The task is to find which of 11 crystals that contain indium has a band gap of 4.12 eV, within 0.09 eV. The band gap is calculated for one candidate at a time, with HSE06 in VASP 6.6.1. All structures had first been relaxed with PBE. Known values of the mean atomic mass for the candidates are these.

| candidate | structure | mean atomic mass (u) |
|---|---|---|
| GaIn2As3 | P3m1 | 87.4 |
| GaIn2SbN2 | P3m1 | 74.9 |
| In3Sb2P | I-4m2 | 103.2 |
| InBi | wurtzite | 161.9 |
| In3SbP2 | P3m1 | 88.0 |
| In3AsP2 | P3m1 | 80.2 |
| InS | Pnnm | 73.4 |
| AlGa2InAs4 | P-42m | 72.6 |
| AlInAs2 | F-43m | 72.9 |
| AlInO3 | C2/m | 38.0 |
| AlInAsP | Pm | 61.9 |

Among crystals that contain indium, a higher mean atomic mass mostly goes with a smaller band gap. Earlier results show this. The choice of candidate follows from it.

A first calculation for GaIn2SbN2 gives 0.00 eV. That is too low. The next candidate has a lower mean atomic mass. It is AlInO3, with a mean atomic mass of 38.0 u. It gives 4.06 eV. This crystal is the one sought. The search ends.